Selecting from crystals of space group P2/m by density

Among 12 crystals of space group P2/m, the aim is a density of 5.5 g/cm³ within 0.1 g/cm³. Candidates are calculated one after another with rVV10 in the unnamed code.

Already available for all candidates is the mean atomic mass, listed here.

```
candidate,mean atomic mass (u)
HfPtSe2S2,99.3
Zr2MoSnSe8,85.7
SnSeS,76.6
PtSnS4,73.7
ZrSnS4,56.4
ZrMoSe4,83.8
TaNbS4,67.0
IrOsTe4,148.8
HfPdTe4,132.6
TiSnSe4,80.4
TiV3O8,27.4
Sb4Te4SeS,110.8
```

For crystals of space group P2/m, earlier results point to a trend: a higher mean atomic mass mostly comes with a higher density. The choice of candidates follows it.

1. For Sb4Te4SeS, the first candidate, the result is 5.8 g/cm³.
2. Since the result is too high, the next candidate has a lower mean atomic mass. Zr2MoSnSe8, with 85.7 u, gives 5.5 g/cm³.

That is close enough to 5.5 g/cm³, so the search stops after two runs.